It is to be determined at which strain along [001] under uniaxial stress a mean nearest-neighbour distance of 1.9756 Å ± 0.0010 Å is obtained for LaYAl2O6 (Imm2). SevenNet-0 calculations are run in SevenNet for this. Runs may be carried out at -4.5, -3, -1.5 and 0 %, and at no other settings.

The search is started at 0 %, where 1.9990 Å results.

Because stretching a crystal usually moves its atoms apart, a value that is too high indicates on which side the next setting should lie. The setting -1.5 % was taken and yielded 1.9909 Å.

About -4.3 % is obtained as a linear estimate from the last two runs. -4.5 % is the nearest setting available, and 1.9759 Å is found there.

With this, the target of 1.9756 Å is met within the tolerance, and the search is ended.